Searching crystals of four elements for a target shear modulus

Which of these 12 crystals of four elements has a shear modulus of 103 GPa, within 4 GPa? I calculate the shear modulus one candidate at a time, with BEEF-vdW in VASP 6.6.1.

Known formation energies of the candidates, from earlier calculations:

| candidate | formation energy (eV/atom) |
|---|---|
| Ca6SiGeO2 (Fm-3m) | -1.5459 |
| MgSnPbTe3 (P3m1) | -0.4891 |
| InCuSeS (Pm) | -0.4809 |
| AgHgSCl (Pmma) | -0.3759 |
| InCuSeS (Pmm2) | -0.4792 |
| AlGaIn2Sb4 (P-4m2) | -0.1158 |
| Ca2NbAlO6 (Fm-3m) | -3.0396 |
| Mg2Al2Te2S3 (P-3m1) | -1.0397 |
| Sr2Sb2S3O2 (C2/m) | -1.6407 |
| MgSnPbS3 (P3m1) | -0.8214 |
| InTlAg2S4 (I-4) | -0.3239 |
| Sr2NbAlO6 (Fm-3m) | -3.0914 |

Previous results for crystals of four elements link formation energy and shear modulus. Those with a higher formation energy mostly have a lower shear modulus, and I choose on that basis. I begin with MgSnPbTe3 and get a shear modulus of 21 GPa. That is below the target. Next is Ca2NbAlO6, with a lower formation energy of -3.0396 eV/atom. Result: 102 GPa. That matches 103 GPa, so the search ends here.